The question is at which biaxial strain in the (0001) plane the density of Na3Sb (P6_3/mmc) equals 2.761 g/cm³, to within 0.010 g/cm³. It is answered by r2SCAN calculations carried out in GPAW. Runs are available only at the following settings: -2, -1, 0, +1 and +2 %.

Run 1, at 0 %: 2.717 g/cm³. The current result is too low. It is known that stretching a crystal usually lowers its density. Accordingly, −1 % is chosen next. Result: 2.767 g/cm³.

The tolerance is met. No further runs are made. Interpolating between the calculated points, 2.761 g/cm³ corresponds to a setting of about −0.88 %.